Among 15 crystals of space group Cm that contain nitrogen, I looked for one with a minimum direct gap of 4.20 eV, within 0.20 eV, calculating one at a time with GLLB-SC in GPAW. All structures had been relaxed beforehand with PBE. The table gives the mean atomic mass, known beforehand, for each candidate.

| candidate | mean atomic mass (u) |
|---|---|
| AlGa3In2N6 | 46 |
| YAl4GaN6 | 29 |
| YAl2N3 | 31 |
| ScAl2N3 | 23 |
| ScAlGaInN4 | 39 |
| GaInN2 | 53 |
| Al3Ga2InN6 | 35 |
| Al5InN6 | 28 |
| Ga2B3As2N3 | 36 |
| YScGa4N6 | 41 |
| AlB2N3 | 15 |
| AlGa2N3 | 35 |
| Ga2B3P2N3 | 28 |
| ScAl2GaN4 | 28 |
| Ga5InN6 | 46 |

Earlier results for crystals of space group Cm that contain nitrogen show that those with a higher mean atomic mass mostly have a smaller minimum direct gap, so I used that to guide the choice.

Starting with YAl4GaN6, I got a minimum direct gap of 4.82 eV. Too high, so I picked YAl2N3, whose mean atomic mass of 31 u is higher. Its result was 4.30 eV. That puts it within the tolerance, so I stopped the search with this crystal.